The target is a maximum atomic spin moment of 1.235 μB, within 0.100 μB, among 13 crystals that contain germanium. Each candidate is calculated separately with PBE in CP2K 2026.2.

The table lists the mean nearest-neighbour distance of each candidate from earlier calculations.

\begin{tabular}{lr}
\hline
candidate & mean nearest-neighbour distance (Å) \\
\hline
FeCo2Ge (Heusler) & 2.488 \\
Co2NiGe (Heusler) & 2.466 \\
Ti3Co3Si2Ge (P-62m) & 2.421 \\
VWGe4 (F222) & 2.599 \\
CoPtSiGe (Pmm2) & 2.396 \\
MnGe2 (I4/mcm) & 2.575 \\
CoGe2 (CdI2 type) & 2.431 \\
Co2PtGe (Heusler) & 2.576 \\
Hf3Fe3GePb2 (P-6) & 2.620 \\
MnCo2Ge (Heusler) & 2.482 \\
TiCo6Si3Ge3 (P3m1) & 2.404 \\
Co2SiGe (Pmn2\_1) & 2.310 \\
VGe2Pb (R3m) & 2.695 \\
\hline
\end{tabular}

For crystals that contain germanium, earlier results link a larger mean nearest-neighbour distance to a larger maximum atomic spin moment in most cases, which guides the choice of candidate. The first candidate is MnCo2Ge, with a maximum atomic spin moment of 3.335 μB. This is more than the target, which points toward a smaller mean nearest-neighbour distance. Co2SiGe, with 2.310 Å, gives 0.446 μB. By a straight line through the last two points, the target lies at a mean nearest-neighbour distance near 2.357 Å. The closest candidate left, CoPtSiGe at 2.396 Å, yields 0.570 μB. That is too low, so a crystal with a larger mean nearest-neighbour distance comes next: Co2NiGe, with 2.466 Å. It gives 1.177 μB. This is the crystal that was looked for, and the search ends.